For CrPd4 (I4/m), the aim is to find the share of Pd replaced by Pt at which the bulk modulus becomes 184.08 GPa, within 3.00 GPa. This was done with r2SCAN, using the unnamed code. I should say that runs are possible at 0, 25, 62.5, 75 and 100 % and at nothing in between.

The first setting tried was 75 %, and it gave 216.37 GPa. This is above the target, but a single run doesn't show which way to move. A second run at 25 % gave 183.56 GPa. That meets the target within the tolerance, so there was no need to go further. In all, the search used two runs.